Crystals of two elements: screening by elastic constant C12

Goal: which of 11 crystals of two elements has an elastic constant C12 of 119.3 GPa, within 5.0 GPa? Elastic constant C12 calculated one candidate at a time, with PET-OMAD-S+D3(BJ) in UPET 0.3.1.

Earlier calculations give the volume per atom of each candidate. They are listed below.

```
candidate           volume per atom (Å³)
Cu2O (Pn-3m)                      12.225
Au2O (Pn-3m)                      16.651
AlN (rock salt)                    8.104
AlN (wurtzite)                    10.278
SrCl2 (fluorite)                  26.496
Cu2Se (Pn-3m)                     21.886
Cu2S (Pn-3m)                      18.665
InSb (zinc blende)                33.343
MgCl2 (R-3m)                      20.976
Sb2S3 (R-3m)                      22.322
CdTe (wurtzite)                   32.965
```

For crystals of two elements, a larger volume per atom mostly goes with a lower elastic constant C12. That is from earlier results. We use it to pick the next candidate.

Began with Cu2Se, which gives 72.9 GPa. This is below the target, so a crystal with a smaller volume per atom is next: Au2O, with 16.651 Å³. It gives 121.4 GPa. So this crystal meets the target of 119.3 GPa. Search finished after two runs.